**On the pressure at which Li2Te (antifluorite) attains a set lattice parameter a**

Sought: the pressure at which the lattice parameter a of Li2Te (antifluorite) reaches 6.5074 Å, within 0.0060 Å. This is answered by calculations with PET-OMat-S in UPET 0.3.1. Calculations are possible at 0, 0.5, 1 and 1.5 GPa and at no other setting.

First, 1.5 GPa is tried, giving 6.4002 Å.

The value so far is too low. Since pressure usually shortens the lattice parameters, 1 GPa was run next. It gave 6.4342 Å.

A straight line through the two latest results meets the target at about -0.08 GPa. The setting 0 GPa is taken as nearest and gives 6.5113 Å.

With this, the target of 6.5074 Å is matched within the tolerance. The search ends here.